Search over pressure for a specified band gap of GaAs (zinc blende)

The aim is to find the pressure that brings the band gap of GaAs (zinc blende) to 0.53 eV, within a tolerance of 0.03 eV. The calculations are carried out with PBE+D3 in CP2K 2026.2. The accessible settings are limited to 0, 1.5, 3 and 6 GPa, and the answer is therefore confined to these values.

At 0 GPa, the result was 0.23 eV. Because the first run was made at the extreme setting and its result was too low, the search can proceed in one direction only. The run at 3 GPa followed and gave 0.54 eV. The result agrees with the target of 0.53 eV within the tolerance, so no further runs are needed. The search took two runs. Exactly 0.53 eV would correspond to approximately 2.90 GPa, by interpolation between the runs.